Problem: determine the biaxial strain in the (100) plane that gives BiI (C2/m) a minimum direct gap of 1.205 eV ± 0.010 eV. Method: HSE06@PBE, as run in GPAW 26.7.0. The crystal structures were relaxed beforehand with r2SCAN+D3(BJ). The admissible settings are -0.5, 0, +0.5 and +1 %, and no values between them are computed.

A first calculation at +1 % gives 0.997 eV. Since the first run sat at the end of the available range and fell short of the target, the remaining candidates all lie on one side. 0 % is taken next and yields 1.139 eV.

The last two results, joined by a straight line, meet the target at about -0.46 %. At -0.5 %, the available setting closest to this, the result is 1.211 eV. The result lies within the tolerance of the target value, and the search stops after three runs.

All runs described above are collected in the following table in the order of execution.

\begin{tabular}{lr}
\hline
strain (\%) & minimum direct gap (eV) \\
\hline
1 & 0.997 \\
0 & 1.139 \\
-0.5 & 1.211 \\
\hline
\end{tabular}